The question addressed here is at which strain along [100] under uniaxial stress the volume per atom of Mn2FeNi (P4mm) comes to 10.927 Å³ within 0.006 Å³. Calculations with SevenNet-l3i5 in SevenNet 0.13.0 provide the answer. Calculations are available only at the settings 0, +1.5, +3 and +4.5 %.

A first calculation at 0 % yields 10.852 Å³. The value obtained so far is too low. Since stretching a crystal usually gives it more volume, the next run uses +1.5 %, which gives 10.886 Å³.

By a linear estimate through the last two points, the target lies at about +3.3 %. The next run therefore uses +3 % and gives 10.924 Å³. This value lies within the tolerance of the target, so the search stops here.